Calculations with SevenNet-0, performed in SevenNet, are used to find the strain along [001] under uniaxial stress that brings the density of MnFeCo5Pt (Pmmm) to 10.835 g/cm³ within 0.006 g/cm³. Runs are possible at -3.6, -2.4, -1.2 and 0 % only, and no other settings were considered.

The first calculation, at -3.6 %, gives 10.880 g/cm³.

It is known that stretching a crystal usually lowers its density. With the value so far too high, -2.4 % was therefore calculated next, giving 10.835 g/cm³.

The target value, 10.835 g/cm³, is thus reached within the tolerance, and the search was stopped.